Among 13 films that contain sulfur, which one has an electron affinity of 4.313 eV, to within 0.060 eV? Each candidate is calculated in turn with LDA, using VASP 6.6.1. Structural relaxation was done beforehand, with PBEsol. The following table gives the band gap for each candidate, as found in earlier calculations.

```
candidate           crystal structure                     film  band gap (eV)
Ge2TeS(010)                        Cm                    9.9 Å            0.5
Ir2SbAsS2(001)                   P2_1                    5.9 Å            0.4
Ge3TeSeS(11-20)                  P3m1                    9.9 Å            0.5
Pb5SeS4(010)                     Immm                    5.9 Å            1.3
K3Ag2Bi5S10(11-20)                  –  10 Å, Ag at the surface            0.7
Ge5Te2Se2S(010)                    Cm                    8.0 Å            0.5
KBiS2(11-20)                        –   10 Å, K at the surface            1.1
PtSnS4(110)                      Imma                    7.6 Å            0.5
Pb2SeS(100)                    Pmn2_1                    4.3 Å            1.5
PbSnS2(10-10)                    R-3m                    7.1 Å            0.7
InS(001)                         Pnnm                    7.9 Å            1.2
K3Na2Bi5S10(11-20)                  –  10 Å, Na at the surface            1.0
Na2SO4(010)                      Fddd                   12.2 Å            4.3
```

In earlier results for films that contain sulfur, crystals with a larger band gap have usually had a smaller electron affinity. The search makes use of this trend. The first candidate is K3Na2Bi5S10(11-20), whose electron affinity comes out at 3.983 eV. Since the value is too low, we try Ge2TeS(010), whose band gap is smaller at 0.5 eV. The result is 4.369 eV. That is within the tolerance, so the search ends here after two runs.